Among 11 crystals of two elements, which one has a minimum optical phonon frequency of 268.40 cm⁻¹, to within 20.00 cm⁻¹? Candidates are calculated one after the other with r2SCAN+D4 in the unnamed code. The following table lists the candidates and their known mean atomic mass.

```
candidate            mean atomic mass (u)
MgO (wurtzite)                      20.15
GaN (wurtzite)                      41.87
AlN (P6_3/mmc)                      20.49
SiO2 (Pa-3)                         20.03
GaS (Pnnm)                          50.89
CaF2 (fluorite)                     26.02
MgSe (P6_3mc)                       51.64
SiS2 (Ibam)                         30.74
GaSe (P6_3/mmc)                     74.35
BN (wurtzite)                       12.41
Li2O (antifluorite)                  9.96
```

Among crystals of two elements, a higher mean atomic mass has mostly been found together with a lower minimum optical phonon frequency in earlier results, and the search is directed accordingly.

Starting with Li2O, the result obtained is 465.96 cm⁻¹. Since the result exceeds the target, the next candidate should have a higher mean atomic mass. SiS2, at 30.74 u, is selected and yields 77.11 cm⁻¹. A straight line through the last two results places the target at a mean atomic mass of about 20.52 u. Of the remaining candidates, AlN comes closest, at 20.49 u, and gives 275.47 cm⁻¹. With this result the search is complete after three runs. The crystal matches 268.40 cm⁻¹ within the tolerance.